# Search among crystals that contain tungsten for a specified maximum zone-centre phonon frequency without LO shift

Among 9 crystals that contain tungsten, one is sought whose maximum zone-centre phonon frequency without LO shift equals 228.72 cm⁻¹ to within 8.00 cm⁻¹. Calculations with rVV10 in VASP 6.6.1 are made for a single candidate at a time. The candidates and their bulk modulus, as obtained in earlier calculations, are tabulated below.

```
candidate,structure,bulk modulus (GPa)
WS2,P6_3/mmc,60.88
WSe2,P6_3/mmc,51.31
WS2,R3m,60.59
WTe2,R3m,39.88
WMoSe4,P-6m2,50.76
NbWS4,P-6m2,57.26
WMoTe4,Pmma,41.49
WTe2,P6_3/mmc,40.26
WMo3S8,P-6m2,59.26
```

The choice is guided by earlier results for crystals that contain tungsten, in which a higher bulk modulus usually accompanies a higher maximum zone-centre phonon frequency without LO shift. The first candidate is WS2 (R3m), whose maximum zone-centre phonon frequency without LO shift comes out at 411.32 cm⁻¹. The result lies above the target. The next choice, WMoTe4, has a lower bulk modulus of 41.49 GPa and gives 266.39 cm⁻¹. With the value above the target, a candidate with a lower bulk modulus is needed, and WTe2 (R3m) (39.88 GPa) gives 226.28 cm⁻¹. This is the crystal that was sought, and the search ends here.